For PbO (single layer), the biaxial strain in its plane is changed until the electron affinity comes to 1.777 eV, within 0.009 eV. Method: HSE06@PBE. Program: GPAW. The calculations use structures relaxed beforehand with PBE. Runs are available only at -2, -1, 0, +1 and +2 %.

First run: -1 %, giving 1.821 eV. The result is too high. One point does not give a direction. So the next run is at 0 %, giving 1.856 eV. The last two runs, joined by a straight line, point to about -2.3 %. The closest available setting is -2 %, which gives 1.783 eV. That is close enough to 1.777 eV. Search done after three runs.

Runs, in the order made:

```json
[
  {"strain (%)": -1, "electron affinity (eV)": 1.821},
  {"strain (%)": 0, "electron affinity (eV)": 1.856},
  {"strain (%)": -2, "electron affinity (eV)": 1.783}
]
```